Which of 12 crystals of space group F-43m that contain platinum has an elastic constant C11 of 240 GPa, within 8 GPa? We calculate the elastic constant C11 one candidate at a time with PET-OMat-S in UPET 0.3.1. Earlier work has given us the formation energy for all candidates, shown in the following table.

```
candidate  formation energy (eV/atom)
SrZrPt4                         -0.71
LuZrPt4                         -0.95
CaZrPt4                         -0.83
LaGdPt4                         -1.09
FeCoPt2                          0.03
MnAlPtSn                        -0.08
LiInPtPb                        -0.32
TiCoPtMo                        -0.25
AlNiCuPt                        -0.46
TiMnAlPt                        -0.72
MnGaCuPt                        -0.31
MnGaNiPt                        -0.39
```

For crystals of space group F-43m that contain platinum, earlier results suggest a simple guide: a higher formation energy usually comes with a lower elastic constant C11. Our first calculation is for LuZrPt4, and it gives an elastic constant C11 of 261 GPa. Too high. We move to CaZrPt4, whose formation energy is higher at -0.83 eV/atom, and get 243 GPa. That meets the target of 240 GPa, and this crystal is the one we were after.